**Control of Fermi velocity in FeNiPdPt (Pmmm) by biaxial strain in the (010) plane**

At what biaxial strain in the (010) plane does the Fermi velocity of FeNiPdPt (Pmmm) reach 4.324 ×10⁵ m/s, within 0.007 ×10⁵ m/s? Calculations with LAK in VASP 6.6.1 are used to answer this. The structures used here had been relaxed with PBEsol in a previous step. The available settings are limited to -1.5, -0.75, 0, +0.75 and +1.5 %.

The search begins at -0.75 %, with a result of 4.244 ×10⁵ m/s. Being below the target, this result alone does not show which way to move. A run at 0 % gives 4.287 ×10⁵ m/s. The last two runs, joined by a straight line, point to about +0.65 %. At +0.75 %, the nearest available setting, the result is 4.322 ×10⁵ m/s. At +0.75 %, with 4.322 ×10⁵ m/s, the result lies within the tolerance, and the search ends after three runs.

All runs from this section are summarized below in chronological order.

```
strain (%)  mean Fermi velocity (×10⁵ m/s)
-0.75                                4.244
0                                    4.287
0.75                                 4.322
```